## Screening crystals of space group P6_3/mmc for a target elastic constant C11

Question: which of 13 crystals of space group P6_3/mmc has an elastic constant C11 of 210.82 GPa, within 10.00 GPa? The elastic constant C11 is calculated for one candidate at a time with PBEsol in VASP 6.6.1. Known mean nearest-neighbour distance per candidate, taken from previous calculations:

| candidate | mean nearest-neighbour distance (Å) |
|---|---|
| LaZnPd2 | 2.723 |
| Pb3BPO3 | 2.033 |
| SrAl2P2 | 2.558 |
| LiNbS2 | 2.489 |
| CoAgO2 | 1.948 |
| Cs2Te | 3.770 |
| Li2CuP | 2.424 |
| Li2Pt | 2.476 |
| RbNiCl3 | 2.581 |
| CuScO2 | 1.890 |
| BaLiSb | 3.078 |
| Hf2GaC | 2.416 |
| Mg3Be | 2.867 |

Guide for the search: in crystals of space group P6_3/mmc, earlier results pair a larger mean nearest-neighbour distance mostly with a lower elastic constant C11.

The first candidate, CoAgO2, gives 308.92 GPa. Since the value is above the target, LiNbS2 follows, with its larger mean nearest-neighbour distance of 2.489 Å. It gives 204.55 GPa. That matches the target within tolerance. The search ends with this crystal.